At which biaxial strain in its plane does the film height of SnSe (single layer) reach 2.77 Å, within 0.01 Å? We answer this with calculations using PBEsol in VASP 6.6.1. The runs are limited to -2, -1, 0, +1 and +2 %.

We start at 0 %. The result is 2.71 Å.

We are below the target. With one run, the trend is unknown. The next run is at +1 % and gives 2.70 Å.

The result drifted from the target. So we turn around and run at -1 %. It gives 2.73 Å.

The result moved toward the target and stopped short. The next setting is -2 %, further on. It yields 2.77 Å.

This value is close enough to the target. No further runs are needed.